Which of 10 crystals of space group F-43m reaches a maximum zone-centre phonon frequency without LO shift of 1064.9 cm⁻¹, within 30.0 cm⁻¹? To answer this, the maximum zone-centre phonon frequency without LO shift is computed with PBEsol in the unnamed code for one candidate at a time. Each candidate's mean nearest-neighbour distance has been calculated before, and the table below summarizes these results.

```json
[
  {"candidate": "TiAgPtRu", "mean nearest-neighbour distance (Å)": 2.690},
  {"candidate": "InNi2Ag", "mean nearest-neighbour distance (Å)": 2.646},
  {"candidate": "HfGeO4", "mean nearest-neighbour distance (Å)": 1.771},
  {"candidate": "TaRuWMo", "mean nearest-neighbour distance (Å)": 2.716},
  {"candidate": "MnCoOsSi", "mean nearest-neighbour distance (Å)": 2.492},
  {"candidate": "SiPb6O8", "mean nearest-neighbour distance (Å)": 2.004},
  {"candidate": "SiSn6O8", "mean nearest-neighbour distance (Å)": 1.945},
  {"candidate": "HfMnIrGe", "mean nearest-neighbour distance (Å)": 2.654},
  {"candidate": "SiGe6O8", "mean nearest-neighbour distance (Å)": 1.829},
  {"candidate": "HfSiO4", "mean nearest-neighbour distance (Å)": 1.676}
]
```

The choice is guided by earlier results for crystals of space group F-43m, where the maximum zone-centre phonon frequency without LO shift is mostly lower when the mean nearest-neighbour distance is larger.

1. For SiGe6O8, the first crystal calculated, the maximum zone-centre phonon frequency without LO shift is 855.9 cm⁻¹.
2. With the last result too low, HfSiO4 is chosen next for its smaller mean nearest-neighbour distance of 1.676 Å. Its calculation gives 1062.2 cm⁻¹.

This crystal satisfies the target within the tolerance, which ends the search after two runs.